Search among crystals that contain antimony for a target elastic constant C13

One candidate at a time, the elastic constant C13 of 10 crystals that contain antimony is calculated with MACE-MPA-0 in MACE 0.3.16 until one comes to 26.22 GPa, within 1.00 GPa.

The table lists the mean nearest-neighbour distance of every candidate, taken from earlier calculations.

| candidate | mean nearest-neighbour distance (Å) |
|---|---|
| Al3SbAs2 (P3m1) | 2.5021 |
| TiSbO3 (R3m) | 2.0166 |
| Al6InSb5P2 (R3m) | 2.5738 |
| AlGa3Sb3As (P3m1) | 2.6092 |
| Al5SbAs4 (I-4m2) | 2.4970 |
| InNi2CuSb (P3m1) | 2.5330 |
| AlIn2Sb2N (P3m1) | 2.3954 |
| Ga3Sb2P (I-4m2) | 2.5470 |
| Al8Bi3Sb3P2 (P3m1) | 2.6104 |
| NaCaSb (P4/nmm) | 3.1206 |

Earlier results for crystals that contain antimony show that those with a larger mean nearest-neighbour distance mostly have a lower elastic constant C13. This guides the choice. First calculated: Ga3Sb2P, at 45.63 GPa. Too high. The next choice is NaCaSb, whose mean nearest-neighbour distance is larger at 3.1206 Å. It yields 17.49 GPa. The result falls short of the target. Next is a crystal with a smaller mean nearest-neighbour distance, Al8Bi3Sb3P2 (2.6104 Å), which gives 40.56 GPa. The search ended without a match. The wanted crystal should have a mean nearest-neighbour distance between 2.6104 Å and 3.1206 Å. None of the untried candidates lies in this interval. Closest: NaCaSb, with 17.49 GPa.